The question considered here is which of 12 crystals that contain germanium has a mean nearest-neighbour distance of 2.2172 Å, within 0.0300 Å. The mean nearest-neighbour distance is calculated for one candidate at a time with HSE06 in VASP 6.6.1. The following table gives the mean atomic mass of every candidate, which is available beforehand:

```
candidate,mean atomic mass (u)
GeSnTe2 (Pm),111.6
Mg2Ge2Sb3As (C2),79.3
GeTe (R3m),100.1
Ru2SiGe (Heusler),75.7
Ge2Bi2Te5 (Cm),133.5
ZrGeO3 (cubic perovskite),42.4
Ge3PbTe4 (R3m),116.9
SrGe2PbO6 (Fm-3m),53.6
SiGe2Sn (Pmm2),73.0
SiGe (P6_3mc),50.4
ZnCu2GeS4 (Aem2),49.2
MgCu2GeSe4 (I-4),67.5
```

The choice follows a trend seen in earlier results for crystals that contain germanium, in which a higher mean atomic mass mostly goes with a larger mean nearest-neighbour distance.

1. The first calculation concerns SiGe2Sn, and the result is 2.4923 Å.
2. Since the value is too high, ZnCu2GeS4 is calculated next, its mean atomic mass (49.2 u) being lower. The result is 2.2608 Å.
3. According to a linear estimate, a mean atomic mass of approximately 44.7 u should meet the target. The nearest of the remaining crystals is ZrGeO3, whose mean atomic mass is 42.4 u, and the calculation gives 2.2174 Å.

This crystal therefore meets the requirement, and the search ends.